For InAs (zinc blende), we seek the share of In replaced by Ga at which the volume per atom comes to 23.69 Å³ within 0.30 Å³, using PBE calculations in VASP. Calculations are available only at 0, 25, 50, 75 and 100 %, so the answer must be chosen from these settings.

The search begins at 75 % with a value of 25.21 Å³.

The result lies above the target, but one run cannot tell which way the setting should move. A run at 50 % gives 26.63 Å³.

After the step in the wrong direction, the search reverses and continues at 100 % with a result of 23.72 Å³.

The target of 23.69 Å³ is thereby reached within the tolerance, after three runs in total.